Locating a target shear modulus among crystals of space group P3m1

Which of the 16 crystals of space group P3m1 reaches a shear modulus of 31 GPa, within 3 GPa? To answer this, SevenNet-0 calculations in SevenNet are run for one candidate at a time. Listed below is the volume per atom of every candidate, as obtained in earlier calculations.

| candidate | volume per atom (Å³) |
|---|---|
| VW7N8 | 10.171 |
| Co3Ru3WMo | 13.310 |
| ScAgS2 | 21.090 |
| Ag2AuSn | 20.294 |
| Al4GaInN6 | 11.686 |
| Co6Ni5Ru3 | 11.685 |
| AlGa2SbP2 | 23.208 |
| Al2CuPt | 15.065 |
| TiCo3Cu4 | 11.930 |
| Al2GaP3 | 20.860 |
| GaIn2As3 | 27.712 |
| Zn2Hg2SeS3 | 24.310 |
| CoNiPt | 12.721 |
| Hg3TeS2 | 30.211 |
| Zn3HgSe2S2 | 23.602 |
| GaInSb2 | 33.286 |

Among crystals of space group P3m1, a larger volume per atom has mostly gone with a lower shear modulus in earlier results. The choice of candidates follows this trend.

First in line is Al4GaInN6, whose shear modulus is 90 GPa.

Since the result is above the target, the next candidate has a larger volume per atom. The choice is Zn2Hg2SeS3 (24.310 Å³), which gives 15 GPa.

From a linear estimate through the last two results, the target lies near a volume per atom of 21.617 Å³. The closest remaining candidate is ScAgS2, at 21.090 Å³, which gives 16 GPa.

Since the result is below the target, the next candidate has a smaller volume per atom. The choice is Ag2AuSn (20.294 Å³), which gives 6 GPa.

Moving away from the target, the result for Ag2AuSn goes against the rule of thumb, and the volume per atom is evidently not all that counts. The search goes on. With the result too low, Al2CuPt is chosen for its smaller volume per atom of 15.065 Å³. It yields 22 GPa.

A straight line through the last two results puts the target at a volume per atom of about 12.124 Å³. Of those left, TiCo3Cu4 comes nearest (11.930 Å³), and it gives 31 GPa.

After six runs, TiCo3Cu4 reaches 31 GPa and so meets the target of 31 GPa.